I used PBE+D3(BJ) in VASP to find which of 15 crystals of space group R3m reaches a maximum zone-centre phonon frequency without LO shift of 202.12 cm⁻¹. The tolerance was 20.00 cm⁻¹, and each run covered one candidate. Here is the mean nearest-neighbour distance of each candidate, taken from earlier calculations.

| candidate | mean nearest-neighbour distance (Å) |
|---|---|
| MoSe2 | 2.53 |
| Cd2AsBr | 2.64 |
| AgBiSbI | 2.97 |
| LiAsNF | 1.89 |
| Hg2AsI | 2.70 |
| Zn2PBr | 2.36 |
| AlGaTeSe2 | 2.62 |
| Bi2Sb2Te3S3 | 2.86 |
| AgBiAsI | 2.88 |
| LiBS2 | 1.96 |
| AlInAs2 | 2.50 |
| TaSbC2 | 2.10 |
| MoAsBr | 2.57 |
| AlGaO3 | 1.86 |
| AgBiPI | 2.81 |

I went by a trend seen in earlier results for crystals of space group R3m. Those with a larger mean nearest-neighbour distance mostly have a lower maximum zone-centre phonon frequency without LO shift.

1. AlInAs2 came first. Its maximum zone-centre phonon frequency without LO shift is 351.45 cm⁻¹.
2. The value is too high. Next came Hg2AsI, with a larger mean nearest-neighbour distance of 2.70 Å. That gives 188.79 cm⁻¹.

That matches the target of 202.12 cm⁻¹. The search ends with this crystal, after two runs.